The aim is to find the biaxial strain in the (001) plane at which Ba2HfTiO6 (P4/mmm) reaches a volume per atom of 14.467 Å³, to within 0.020 Å³. We use PBE calculations, run in VASP. We can only run the calculation at 0, +0.75, +1.5 and +2.25 %.

Our first run is at +1.5 % and gives 14.311 Å³.

With the value too low at this point, the physics helps: stretching a crystal usually gives it more volume. Following that, the next setting is +2.25 %, which gave 14.465 Å³.

This is close enough to the target of 14.467 Å³, and the search ends after two runs.